# Finding the pressure at which CaSnO3 (R3m) reaches the wanted lattice parameter a

The question here is at which pressure the lattice parameter a of CaSnO3 (R3m) reaches 5.6693 Å, within 0.0070 Å. I answered it with CHGNet 0.3.0 calculations in the chgnet package. Keep in mind that we can run it at 0, 4, 8 and 16 GPa, and at no other setting.

At 16 GPa, the first calculation gave 5.5765 Å. The value so far is too low. Since pressure usually shortens the lattice parameters, the next setting belongs on the side that corrects this, so I tried 4 GPa, which gives 5.6857 Å.

The results at 4 GPa and 16 GPa bracket the target, so the next run was at 8 GPa. It gave 5.6494 Å. The two neighbouring settings 4 GPa and 8 GPa give results on either side of 5.6693 Å, and neither is within the tolerance. The better of them is 4 GPa, with 5.6857 Å. A straight line between the two results meets the target at about 5.8 GPa, which falls between the available settings.